**Pressure as a means of setting the volume per atom of SiGeO4 (P321)**

At which pressure does the volume per atom of SiGeO4 (P321) reach 15.6 Å³, within 0.1 Å³? Calculations with r2SCAN in VASP are used to answer this. Calculations are available at 0, 3, 6 and 9 GPa and at no other settings.

Starting at 0 GPa gives a value of 16.7 Å³.

So far the result is too high. It is known that pressure lowers the volume per atom, and this points the search toward 3 GPa. The value there is 15.6 Å³. This lies within the tolerance of the target, and the search ends after two runs.